This entry searches for the biaxial strain in the (0001) plane at which Hf3Ti2Ga3 (P6_3/mcm) has a density of 9.44 g/cm³, within 0.03 g/cm³. All runs use r2SCAN in GPAW. Runs are available only at -1.2, 0, +1.2 and +2.4 %.

Starting at 0 % gives 9.61 g/cm³.

The value so far is too high. Since stretching a crystal usually lowers its density, the next setting is +1.2 %. It gives 9.44 g/cm³. This is within the tolerance. The search ends.